Searching crystals of three elements for a wanted shear modulus

The question was which of these 11 crystals of three elements has a shear modulus of 66.0 GPa, give or take 7.0 GPa. I ran the candidates one by one with MACE-MPA-0 in MACE.

Below is what earlier calculations give for the mean nearest-neighbour distance of each candidate.

| candidate | mean nearest-neighbour distance (Å) |
|---|---|
| Al3Sb2As (P3m1) | 2.577 |
| KFe2Hg9 (P6/mmm) | 2.913 |
| CoPt3Si4 (I4mm) | 2.397 |
| Ti4CN3 (C2/m) | 2.115 |
| ZrNi4Cu (F-43m) | 2.514 |
| Mg2ZnS3 (P3m1) | 2.409 |
| ZnSiBi2 (P4/mmm) | 3.141 |
| Al2Co3Au3 (Fmmm) | 2.715 |
| GaAl3As4 (P-43m) | 2.477 |
| NbMoN2 (P6_3/mmc) | 2.177 |
| Lu2CdS4 (spinel) | 2.614 |

Earlier results for crystals of three elements show that those with a larger mean nearest-neighbour distance mostly have a lower shear modulus. I used that to pick the next candidate. First up was Lu2CdS4. The result was 21.8 GPa. Too low. Next was Mg2ZnS3, with a smaller mean nearest-neighbour distance of 2.409 Å. The result was 22.2 GPa. The result was below the target. So I went to a smaller mean nearest-neighbour distance and chose NbMoN2 (2.177 Å). That gave 181.8 GPa. From the last two results, a linear estimate suggests a mean nearest-neighbour distance of about 2.345 Å. So I ran CoPt3Si4, whose mean nearest-neighbour distance of 2.397 Å is closest. That gave 73.1 GPa. I stopped the search after four runs. We were aiming at 66.0 GPa, and the crystal did not turn up. From the results and the search rule, its mean nearest-neighbour distance should be between 2.397 Å and 2.409 Å. There is no untried candidate in that range. The nearest result was for CoPt3Si4, at 73.1 GPa.